This search covers 15 crystals that contain indium. It looks for an effective hole mass of 0.442 mₑ, within 0.020 mₑ. Each run is an r2SCAN+D3(BJ) calculation in GPAW 26.7.0 for a single candidate. Each crystal structure was first relaxed with PBE+D3(BJ). The present values were calculated afterwards. Known values of the band gap from earlier calculations are listed for all candidates.

```
candidate           band gap (eV)
InPTe2S2 (C2)               0.453
Ga6In2Se5S3 (P3m1)          1.200
In2SeS (P-3m1)              0.967
AlGa4In3Te8 (P3m1)          0.518
Ga2In4Se3S3 (Cm)            1.485
GaInSe2 (Pm)                0.851
AlGaIn4Se3S3 (Cm)           1.704
GaInS2 (Pm)                 1.418
Al2In4Se3S3 (Cm)            1.573
GaIn3Se4 (Pm)               0.704
GaInSe2 (C2/m)              1.002
GaIn3Se3S (P3m1)            0.817
Ga3InS4 (P3m1)              1.671
Ga4In4Se5S3 (P3m1)          0.982
Ga7InSe8 (P3m1)             1.083
```

Among crystals that contain indium, a larger band gap mostly goes with a larger effective hole mass. Earlier results show this. The search uses it as a guide.

The first candidate is Ga7InSe8. Its effective hole mass comes out as 0.259 mₑ.

Since the value is too low, Ga2In4Se3S3 follows. Its band gap of 1.485 eV is larger. The calculation gives 0.395 mₑ.

A linear estimate from the last two results gives a band gap of about 1.624 eV. The closest remaining candidate is Ga3InS4, with 1.671 eV. Its result is 0.410 mₑ.

The value lies below the target. So the next candidate should have a larger band gap. AlGaIn4Se3S3 is chosen, at 1.704 eV. Its result is 0.445 mₑ.

This is the crystal looked for. The search concludes.